For Ba2SnO4 (I4/mmm), the biaxial strain in the (001) plane giving a strain normal to the plane of 1.13 % within 0.10 % is searched for, using PET-OMat-S as implemented in UPET 0.3.1. The settings considered here are restricted to -1.6, -0.8, +0.8 and +1.6 %.

The search is begun at +1.6 %, where -1.09 % is found.

It is known that a crystal that is stretched in a plane usually gets thinner across it. With the current value too low, the calculation was therefore repeated at +0.8 %, which yielded -0.55 %.

A straight line through the last two runs reaches the target at about -1.69 %. The nearest available setting, -1.6 %, gives 1.18 %.

This lies within the tolerance, and the search was concluded after three runs.